For SiTeO4 (Cmmm), we look for the pressure that gives a density of 5.97 g/cm³, to within 0.02 g/cm³. Each run is a PET-OMAD-S+D3(BJ) calculation in UPET. Only the settings 0, 5, 10, 15 and 20 GPa are open to calculation, and no values in between can be tried.

Our first calculation is made at 0 GPa. It gives 5.54 g/cm³. So far the value is too low. Physics gives a clear hint here: pressure raises the density. Following that hint, we move to 5 GPa and obtain 5.67 g/cm³. The last two points, joined by a straight line, reach the target at about 16.5 GPa. At 15 GPa, the nearest setting, the result is 5.92 g/cm³. The result has moved towards the target without reaching it, so we go further, to 20 GPa, and find 6.04 g/cm³. Here the search cannot succeed. The target of 5.97 g/cm³ falls between the results for the adjacent settings 15 GPa and 20 GPa, and neither is within the tolerance. The nearer result belongs to 15 GPa and is 5.92 g/cm³. A straight-line estimate puts the target at about 17.1 GPa.